Among 13 films with (001) faces, a crystal with an ionisation energy of 5.497 eV, within 0.100 eV, is sought. Candidates are calculated one after another with PBEsol, using GPAW 26.7.0. The geometries were not optimized with the present method. They had been relaxed with PBE in advance. Values of the band gap from earlier calculations are available for all candidates and are collected below.

| candidate | crystal structure | film | band gap (eV) |
|---|---|---|---|
| Ge3SO5(001) | – | 11 Å, S at the surface | 1.6 |
| Ba2PbO4(001) | I4/mmm | 20.1 Å | 1.2 |
| MgC2(001) | I4/mmm | 8.4 Å | 2.8 |
| RuP4(001) | P-1 | 11.7 Å | 0.2 |
| MgTi2O5(001) | Cmcm | 10.1 Å | 2.2 |
| SnF2(001) | P4_12_12 | 6.3 Å | 2.7 |
| TiGe2O6(001) | C2 | 5.9 Å | 2.8 |
| Ba2SnO4(001) | I4/mmm | 20.2 Å | 2.3 |
| MgSiO3(001) | C2/c | 9.9 Å | 2.8 |
| LiInO2(001) | I4_1/amd | 9.5 Å | 0.9 |
| GeO2(001) | Pbcn | 7.3 Å | 2.0 |
| PbS(001) | rock salt | 12.1 Å | 1.2 |
| Cd2P3Cl(001) | C2/c | 11.3 Å | 0.2 |

Earlier results show a trend for films with (001) faces: those with a larger band gap mostly have a higher ionisation energy. Candidates are chosen with this in mind.

Beginning with Ba2SnO4(001), the calculation yields an ionisation energy of 3.758 eV.

The result lies below the target. Moving to a larger band gap, the next candidate is TiGe2O6(001) (2.8 eV), which gives 7.808 eV.

A straight line through the last two results puts the target at a band gap of about 2.5 eV. Of the remaining candidates, SnF2(001) comes closest (2.7 eV), and it gives 5.529 eV.

The result matches the target of 5.497 eV within the tolerance, so this crystal is the one sought, found after three runs.